This search addresses the thickness of a film with (110) faces at which HfC (zinc blende) attains an ionisation energy of 3.16 eV (tolerance 0.02 eV), using CP2K at the PBE level. The accessible settings were limited to 3.6, 7.1, 10.7 and 14.3 Å, and no intermediate values were considered.

An initial run at 7.1 Å yields 3.30 eV.

Being too high, this value is followed by a second run at 10.7 Å, which is needed to determine the direction of change and gives 3.15 eV. The tolerance is therefore satisfied, and the search was completed after two runs.